Search among crystals that contain indium for a target Debye temperature

Among 14 crystals that contain indium, one with a Debye temperature of 427.94 K (tolerance 10.00 K) is sought. Candidates are calculated one by one using SevenNet-0+D3(BJ) in SevenNet 0.13.0. Earlier calculations give the following values of mean nearest-neighbour distance for the candidates.

```
candidate   structure  mean nearest-neighbour distance (Å)
ScInCu2O4        C2/m                                 1.92
AlInCdO4          R3m                                 2.01
In2SiGeO7          Cm                                 1.77
GaInCu2O4        Pmma                                 1.91
ScInSiGeO7         P1                                 1.76
In2BiSb         P-4m2                                 2.86
Y2ScInN4          R3m                                 2.34
In2BiAs         P-4m2                                 2.74
AlGaIn2Sb4        R3m                                 2.72
Lu2InN3          Immm                                 2.34
Al2InN3          Immm                                 2.03
InCdAsTe          R3m                                 2.68
In5Sb4As         Imm2                                 2.76
SrLi3InTe4      P-43m                                 2.86
```

Earlier results for crystals that contain indium show that those with a larger mean nearest-neighbour distance mostly have a lower Debye temperature. This guides the choice of candidates.

The first candidate is In2BiSb. Its Debye temperature comes out as 129.75 K. The result is too low. AlInCdO4, with a smaller mean nearest-neighbour distance (2.01 Å), follows and gives 332.40 K. The value falls short of the target. Next is In2SiGeO7, which has a smaller mean nearest-neighbour distance (1.77 Å). Result: 432.44 K. The search ends here with this crystal. Total: three runs.